We want the mean nearest-neighbour distance of NaCNO (R3m) to be 1.485 Å, within 0.002 Å. The question is which pressure gives this. Calculations with PET-MAD-S 1.6 in UPET answer it. A calculation is possible at 0, 2.5, 5 and 7.5 GPa, but at no other setting.

First, a run at 7.5 GPa. This gives 1.462 Å. We have a value that is too low. It is known that pressure usually brings the atoms closer together. This points to 2.5 GPa as the next setting. That run gives 1.485 Å. This meets the target of 1.485 Å within the tolerance. The search took two runs.